For Sr2NbBiO6 (I4/m), we seek the pressure that yields a density of 6.746 g/cm³ to within 0.020 g/cm³, by means of PBEsol calculations in VASP. The search is restricted to the discrete settings 0, 2.5, 5 and 7.5 GPa.

The search begins at 2.5 GPa, where the value is 6.636 g/cm³. The present value is too low. Because pressure raises the density, the appropriate next setting is 7.5 GPa, and this yields 6.860 g/cm³.

From a linear estimate through the last two points, the target should lie at roughly 5.0 GPa. At 5 GPa, the closest available setting, we obtain 6.751 g/cm³. Agreement with 6.746 g/cm³ is thus achieved within the tolerance, concluding the search after three runs.